# Search for the strain along [100] under uniaxial stress that gives Si2GeO6 (C222) a target volume per atom

The strain along [100] under uniaxial stress is to be found at which Si2GeO6 (C222) has a volume per atom of 14.73 Å³, within 0.01 Å³. Calculations are done with optB88-vdW in CP2K 2026.2. Runs are restricted to the settings -1, 0, +1 and +2 %.

First, 0 % is tried, giving 14.68 Å³.

The value so far is too low. Since stretching a crystal usually gives it more volume, +2 % was run next. It gave 14.77 Å³.

A straight line through the two latest results meets the target at about +1.1 %. The setting +1 % is taken as nearest and gives 14.72 Å³.

This is within the tolerance of the target, and the search ends.